Search over biaxial strain in the (0001) plane for the target in-plane stress of Ti3Co3SiGe2 (P-6)

This entry tracks a search for the biaxial strain in the (0001) plane that brings the in-plane stress of Ti3Co3SiGe2 (P-6) to 2.97 GPa, within 0.50 GPa, using PBEsol calculations in VASP 6.6.1. Bear in mind that we can only look at -2, -1, +1 and +2 %, since those are the settings for which runs can be done here.

The search begins at -1 %, which gives -2.93 GPa. The value so far is too low. Since more stretching needs more tensile stress, the next setting to try is +1 %, which gives 2.62 GPa. That meets the target within the tolerance, which ends the search after two runs.